Which of 11 crystals of three elements has a maximum atomic spin moment of 2.99 μB, within 0.10 μB? We calculate the maximum atomic spin moment for one candidate at a time, with PBE+U in VASP 6.6.1. Known volume per atom of the candidates, from earlier calculations:

```
candidate  structure  volume per atom (Å³)
NaV8O13           P1                 11.57
Li2V3O7         Fmmm                 11.01
LiV2O5        Pmn2_1                 12.77
Cs2FeO2         Ibam                 24.57
Ti2Ni2O7        C2/m                 12.10
Fe2SO4        P2_1/c                 13.96
Co3TeF12      I4/mmm                 15.99
Rb3MnF7       P4/mbm                 18.37
Ti2NiO5         Cmcm                 11.61
MgV2F10         C2/m                 14.42
Ba3EuF8         P4mm                 18.02
```

Among crystals of three elements, a larger volume per atom has mostly gone with a larger maximum atomic spin moment in earlier results, and the choice follows this.

1. Ti2NiO5 comes first and gives 1.79 μB.
2. Too low. We move to a larger volume per atom and take MgV2F10 (14.42 Å³), which gives 0.98 μB.
3. MgV2F10 breaks the rule of thumb, moving the result away from the target. So volume per atom is not all that counts, and the search goes on. Since the value is too low, we pick Rb3MnF7, whose volume per atom is larger at 18.37 Å³. The result is 2.97 μB.

This is the crystal that was looked for, and the search ends.